# Crystals of space group P4/mmm that contain oxygen screened for a target volume per atom

Which of 11 crystals of space group P4/mmm that contain oxygen has a volume per atom of 18.9 Å³, within 0.6 Å³? We calculate the volume per atom for one candidate at a time. Each run uses PBE in the unnamed code.

The following table gives the known mean atomic mass of every candidate.

```
candidate  mean atomic mass (u)
Ca2TaO4                    46.4
WBO4                       43.1
LiTa4O                    124.5
MgRuO                      47.1
In6O                      100.7
Ca3O                       34.1
Zn2InO                     65.4
MgZn3O4                    35.6
Zn5O                       57.1
FeH2O                      18.5
MgZn5O6                    37.3
```

Earlier data on crystals of space group P4/mmm that contain oxygen help here. In these, the volume per atom is mostly larger where the mean atomic mass is higher. This tells us which candidate to try.

We start with WBO4. The result is 8.6 Å³. Too low. We move to a higher mean atomic mass and choose In6O (100.7 u). The result is 24.6 Å³. We are above the target. Next is Zn2InO, with a lower mean atomic mass of 65.4 u. Its result is 18.6 Å³. This crystal meets the tolerance. The search ends after three runs.